Calculations with HSE06 in the unnamed code are used to search 12 bromine-doped crystals for one whose change in volume per atom comes to 2.944 %, allowing a deviation of 0.200 %, with one candidate calculated at a time.

For each of the candidates, the distance to the site's neighbours is known from previous calculations, as summarised in the table that follows.

| candidate | crystal structure | defect | mean distance to neighbours (Å) |
|---|---|---|---|
| CuInS2 | P-4m2 | Br-doped, cell of 32 atoms | 2.8250 |
| GeO2 | P4_12_12 | Br-doped, cell of 24 atoms | 2.7032 |
| Ag2HgSiSe2S2 | C2 | Br-doped, cell of 32 atoms | 2.2956 |
| InCuTe2 | I-42d | Br-doped, cell of 32 atoms | 2.9260 |
| HfO2 | P2_1/c | Br-doped, cell of 24 atoms | 2.5535 |
| ZnS | P6_3mc | Br-doped, cell of 32 atoms | 2.6810 |
| HfC | rock salt | Br-doped, cell of 32 atoms | 2.5470 |
| CdGeP2 | I-42d | Br-doped, cell of 32 atoms | 2.8148 |
| LaNiO3 | R-3c | Br-doped, cell of 40 atoms | 2.2417 |
| Ba5Ta4O15 | P-3m1 | Br-doped, cell of 24 atoms | 2.5729 |
| RuO2 | P4_2/mnm | Br-doped, cell of 24 atoms | 2.2641 |
| Ag3AsS4 | Pmn2_1 | Br-doped, cell of 32 atoms | 2.7989 |

Earlier results for bromine-doped crystals show that those with a larger distance to the site's neighbours mostly have a smaller change in volume per atom, and this trend guides the choice of candidates. The first crystal calculated is Br-doped LaNiO3, which gives 5.211 %. Since this is too high, a crystal with a larger distance to the site's neighbours is taken next: Br-doped Ag2HgSiSe2S2, with a distance to the site's neighbours of 2.2956 Å, which gives 3.507 %. The result lies above the target, so the next candidate should have a larger distance to the site's neighbours. This is Br-doped HfC, whose distance to the site's neighbours is 2.5470 Å, and it yields 3.530 %. This result for Br-doped HfC departs from the expected trend and moves away from the target, a sign that other factors besides the distance to the site's neighbours play a part. The search is therefore continued. With the value too high, the next choice is Br-doped Ba5Ta4O15, which has a larger distance to the site's neighbours of 2.5729 Å and gives 7.684 %. The result for Br-doped Ba5Ta4O15 moved away from the target, contrary to the rule of thumb, which shows that the distance to the site's neighbours is not all that counts. The search nevertheless continues. With the value too high, the next choice is Br-doped CuInS2, which has a larger distance to the site's neighbours of 2.8250 Å and gives 2.993 %. With this result, the crystal in question is identified as the one that was sought, after five runs in total.